# The product of resistivity and mean free path of crystals that contain carbon: a targeted search

The question addressed here is which of 13 crystals that contain carbon has a product of resistivity and mean free path of 9.03 ×10⁻¹⁶ Ω m², within 0.40 ×10⁻¹⁶ Ω m². The product of resistivity and mean free path is calculated with PBEsol in VASP 6.6.1, one candidate at a time. Earlier calculations provide the Fermi velocity for each candidate, as given in the following table.

| candidate | structure | mean Fermi velocity (×10⁵ m/s) |
|---|---|---|
| MoSiC2 | R3m | 3.142 |
| TaNbCN | R3m | 7.865 |
| NbVC2 | R3m | 3.223 |
| ZrTaCN | R3m | 7.675 |
| WMoC2 | P-3m1 | 3.608 |
| HfTiCN | R3m | 6.681 |
| Hf2GaC | R-3m | 6.134 |
| TiMoC2 | P-3m1 | 3.069 |
| Hf2CO | P-3m1 | 4.227 |
| Ti2GaC | R-3m | 4.260 |
| ZrTaCN | P4/mmm | 8.901 |
| ZrVC2 | P-6m2 | 4.101 |
| TiNbAsC | R3m | 2.977 |

Among crystals that contain carbon, a higher Fermi velocity has mostly gone with a smaller product of resistivity and mean free path in earlier results, and the search makes use of this.

Starting with Hf2GaC, the calculation gives a product of resistivity and mean free path of 16.51 ×10⁻¹⁶ Ω m². With the value too high, ZrTaCN (P4/mmm) is chosen next for its higher Fermi velocity of 8.901 ×10⁵ m/s. Its result is 7.58 ×10⁻¹⁶ Ω m². A straight line through the last two results puts the target at a Fermi velocity of about 8.452 ×10⁵ m/s. Of those left, TaNbCN comes nearest (7.865 ×10⁵ m/s), and it gives 8.58 ×10⁻¹⁶ Ω m². A straight line through the last two results puts the target at a Fermi velocity of about 7.399 ×10⁵ m/s. ZrTaCN (R3m) comes nearest among those left, at 7.675 ×10⁵ m/s. It gives 9.18 ×10⁻¹⁶ Ω m². This crystal is therefore the one sought, and the search ends.